Goal of this workflow: among 12 crystals of space group C2, find one whose volume per atom is within 0.600 Å³ of 24.210 Å³. The candidates are calculated one at a time in VASP at the r2SCAN level.

The table below lists the mean atomic mass of each candidate, which is already known.

```
candidate	mean atomic mass (u)
Si3Ge5Sn2	68.48
Ta4RuOs3	174.44
In4B2Sb3As3	89.25
NaLi4ReO6	27.75
Ni4WMo3O16	40.10
LuScTa2O8	59.15
Fe4SeS5	46.27
LaTa2AlSe8	96.63
Al4N3F3	20.69
Si8Ge3Sn	46.77
AlGaCu2Te2Se2	79.62
WSnO5	54.65
```

Earlier results for crystals of space group C2 show that those with a higher mean atomic mass mostly have a larger volume per atom. This guides which candidate to try next.

The first candidate is In4B2Sb3As3, and its volume per atom comes out at 25.255 Å³. Above target. Going to a lower mean atomic mass, we calculate Si3Ge5Sn2 (68.48 u) and get 23.914 Å³. This crystal meets the target within the tolerance. The search took two runs in total.